This section describes how I searched 13 crystals of space group Fmmm for an effective hole mass of 1.3 mₑ (within 0.1 mₑ), computing the effective hole mass for each candidate in turn with PBE in VASP 6.6.1. For reference, the candidates and their band gap, known from earlier calculations, are:

<table>
<tr><th>candidate</th><th>band gap (eV)</th></tr>
<tr><td>GaTlTeSe</td><td>0.47</td></tr>
<tr><td>TiSiO4</td><td>3.36</td></tr>
<tr><td>Cs3K3Br2O2</td><td>0.48</td></tr>
<tr><td>Si6GeSnO16</td><td>3.25</td></tr>
<tr><td>HfSiGe2Sn4O16</td><td>1.08</td></tr>
<tr><td>CsInTeSe</td><td>1.46</td></tr>
<tr><td>CsSnPbCl5</td><td>3.15</td></tr>
<tr><td>Pb4Te2SeS</td><td>0.44</td></tr>
<tr><td>CsGaTeSe</td><td>1.27</td></tr>
<tr><td>TaSbN2O</td><td>0.37</td></tr>
<tr><td>YScIn2N4</td><td>1.17</td></tr>
<tr><td>Ba2Hf2S3O3</td><td>0.86</td></tr>
<tr><td>CsAlTeSe</td><td>2.15</td></tr>
</table>

Earlier results for crystals of space group Fmmm show that those with a larger band gap mostly have a larger effective hole mass. I used this to guide the choice of the next candidate.

Starting with TiSiO4, I obtain 1.5 mₑ. The value is above the target. Moving to a smaller band gap, I calculated Si6GeSnO16, whose band gap is 3.25 eV, and found 1.4 mₑ. The search therefore ends here, with this crystal as the one sought.